This entry records a search among 8 films that contain oxygen for one with an electron affinity of 4.341 eV, to within 0.080 eV. Candidates are calculated one after another using LDA in CP2K. The structures used here are those obtained from a relaxation with PBE.

Earlier calculations provide the band gap for every candidate, as given in the following table.

| candidate | crystal structure | film | band gap (eV) |
|---|---|---|---|
| Y2O3(0001) | R-3c | 12.7 Å | 2.5 |
| MgZnO2(010) | C2/m | 6.1 Å | 0.9 |
| KLaTi2O6(100) | I-42m | 11.1 Å | 2.3 |
| MgCd3O4(010) | Cm | 8.9 Å | 0.8 |
| In2O3(0001) | R-3c | 4.9 Å | 1.1 |
| LaBO3(010) | P2_1/m | 5.1 Å | 3.6 |
| TiO2(001) | – | 9 Å, O at the surface | 2.3 |
| CaMnO3(100) | Pnma | 10.7 Å | 0.2 |

In earlier work on films that contain oxygen, crystals with a larger band gap have mostly shown a smaller electron affinity. The next candidate is chosen with this in mind.

The search began with MgCd3O4(010). Its electron affinity came out as 5.275 eV. The value lies above the target. The next calculation was for In2O3(0001), which has a larger band gap (1.1 eV), and the result was 5.035 eV. Too high. Following the rule of thumb, TiO2(001) was chosen next for its larger band gap of 2.3 eV, and it gave 4.315 eV. The result matches the target of 4.341 eV, so this is the crystal that was looked for. The search took three runs.